We want the strain along [11-20] under uniaxial stress at which the volume per atom of Si4SnC5 (R3m) comes to 11.29 Å³, give or take 0.02 Å³. Calculations with PBEsol in VASP 6.6.1 should tell us. Keep in mind that the calculations can only be done at -1.5, 0, +1.5 and +3 %.

Starting point: 0 %, which gives 11.40 Å³. So far the result is too high. We know that stretching a crystal usually gives it more volume, so that points to -1.5 % as the next setting. It gives 11.29 Å³. That result is within the tolerance, which wraps up the search after two runs.